Calculations with PBE in Quantum ESPRESSO were used to find the pressure at which BaClF (P4/nmm) has a mean nearest-neighbour distance of 2.79 Å, within 0.01 Å. Runs can only be carried out at the following settings: 0, 1.5, 3 and 4.5 GPa.

A value of 2.87 Å was obtained from the first run, at 0 GPa. Because the result so far was too high and pressure usually brings the atoms closer together, 3 GPa was chosen next. It gave 2.81 Å. The last two runs, joined by a straight line, reach the target at about 4.0 GPa. The run at 4.5 GPa, the nearest available setting, gave 2.79 Å. The target of 2.79 Å is met within the tolerance, so no further runs were needed.